A crystal with a given minimum direct gap among crystals of two elements

Goal: a minimum direct gap of 2.57 eV ± 0.20 eV among 11 crystals of two elements. Candidates are calculated one by one (PBEsol, FLEUR). The crystal structures were relaxed beforehand with HSE06. The mean atomic mass, already known, is listed for each candidate:

<table>
<tr><th>candidate</th><th>mean atomic mass (u)</th></tr>
<tr><td>Ta2O5 (C2/m)</td><td>63</td></tr>
<tr><td>ZnS (P6_3mc)</td><td>49</td></tr>
<tr><td>In2S3 (R-3c)</td><td>65</td></tr>
<tr><td>InP (wurtzite)</td><td>73</td></tr>
<tr><td>ZnS (wurtzite)</td><td>49</td></tr>
<tr><td>ZrS2 (Fd-3m)</td><td>52</td></tr>
<tr><td>TeO2 (P4_12_12)</td><td>53</td></tr>
<tr><td>TiO2 (Pnma)</td><td>27</td></tr>
<tr><td>TiO2 (I4_1/amd)</td><td>27</td></tr>
<tr><td>SiO2 (C2/m)</td><td>20</td></tr>
<tr><td>BeO (P4_2/mnm)</td><td>13</td></tr>
</table>

The choice is guided by earlier results for crystals of two elements: a higher mean atomic mass mostly means a smaller minimum direct gap.

The first run, for In2S3, gives 0.63 eV. Too low, hence ZnS (P6_3mc), with mean atomic mass 49 u, which is lower. It gives 1.95 eV. Below the target, so a lower mean atomic mass is needed: TiO2 (Pnma), at 27 u, gives 2.66 eV. This matches 2.57 eV within the tolerance, so this crystal is the one looked for.